At which biaxial strain in the (0001) plane does the effective electron mass of WMoTeSe3 (P3m1) reach 0.542 mₑ, within 0.010 mₑ? We answer this with PBE+D3(BJ) calculations in VASP 6.6.1. Keep in mind that runs can be done at -3.6, -2.4, -1.2 and 0 % and nowhere in between.

Start with −1.2 %: the result is 0.511 mₑ. Too low. To learn which way to move, we run a second time at −3.6 % and get 0.432 mₑ. Draw a straight line through the last two results: it hits the target near −0.3 %. The nearest setting we can use is 0 %, and it gives 0.559 mₑ. No setting hits the target. The neighbours −1.2 % and 0 % give results on either side of 0.542 mₑ, but neither is within the tolerance. The closer one is 0 %, with 0.559 mₑ. A straight line between the two reaches 0.542 mₑ at about −0.4 %.